To find where the mean nearest-neighbour distance of YSc2InN4 (P2/m) equals 2.2818 Å within 0.0006 Å, we vary the strain along [001] under uniaxial stress and calculate each setting with PBEsol in SIESTA. We compute this quantity only at -1, -0.5, 0, +0.5 and +1 %.

At −1 %, the calculation yields 2.2687 Å.

Because stretching a crystal usually moves its atoms apart and the present value is too low, we choose −0.5 % as the next setting. It gives 2.2737 Å.

The straight line through the two most recent points crosses the target at roughly +0.31 %. Running at +0.5 %, as close as the settings allow, gives 2.2801 Å.

From a linear estimate, the target lies at about +0.77 %. The nearest setting we can use is +1 %, and it yields 2.2816 Å.

With this value inside the tolerance around the target of 2.2818 Å, the search concludes.

The following table collects every run in the order we carried it out.

```
strain (%)  mean nearest-neighbour distance (Å)
−1                                       2.2687
−0.5                                     2.2737
0.5                                      2.2801
1                                        2.2816
```